Among 12 sheets that contain selenium, I looked for one with a band gap of 0.92 eV (within 0.07 eV), calculating the candidates one after another with r2SCAN+D3(BJ) in VASP.

For each candidate, the mean nearest-neighbour distance is known from previous calculations and is shown below.

| candidate | form | mean nearest-neighbour distance (Å) |
|---|---|---|
| HfWSe4 | single layer | 2.575 |
| InSe | 4 layers | 2.670 |
| Ga3In3Se4S2 | 2 layers | 2.472 |
| WMo3Se4S4 | single layer | 2.444 |
| ZrHf2Se5S | single layer | 2.622 |
| GaIn3Se2S2 | single layer | 2.493 |
| HfTiTe2Se2 | 2 layers | 2.655 |
| ZrSe3 | single layer | 2.539 |
| HfSnTe2Se2 | single layer | 2.737 |
| W2TeSe3 | 2 layers | 2.562 |
| HfTeSe | single layer | 2.738 |
| TaSe2 | 4 layers | 2.592 |

For sheets that contain selenium, earlier results show that the band gap is mostly smaller where the mean nearest-neighbour distance is larger, so the search follows that trend.

TaSe2 was calculated first and gives a band gap of 0.00 eV. As the result lies below the target, the search continues with Ga3In3Se4S2, where the mean nearest-neighbour distance is smaller at 2.472 Å, and obtains 1.71 eV. The last two results, joined by a straight line, suggest a mean nearest-neighbour distance of about 2.527 Å. That makes ZrSe3 the next choice, with 2.539 Å, and it returns 0.87 eV. Since this meets the target value 0.92 eV, the search is finished.